Question: at which biaxial strain in the (0001) plane does the volume per atom of AlGa4P5 (R3m) reach 20.42 Å³, within 0.05 Å³? Calculations with r2SCAN in VASP are used to answer it. Only the following settings can be checked: 0, +0.8, +1.6 and +2.4 %.

Starting at 0 % yields 20.27 Å³.

So far the value is too low, and stretching a crystal usually gives it more volume. On that basis +1.6 % is next. Outcome: 20.77 Å³.

A straight line through the last two runs reaches the target at about +0.48 %. The nearest available setting is +0.8 %, which gives 20.51 Å³.

The search ends without a match. The target of 20.42 Å³ lies between the results for 0 % and +0.8 %, two neighbouring settings, but neither is within tolerance. The closest is +0.8 %, with 20.51 Å³. A straight line between the two results reaches the target at about +0.50 %.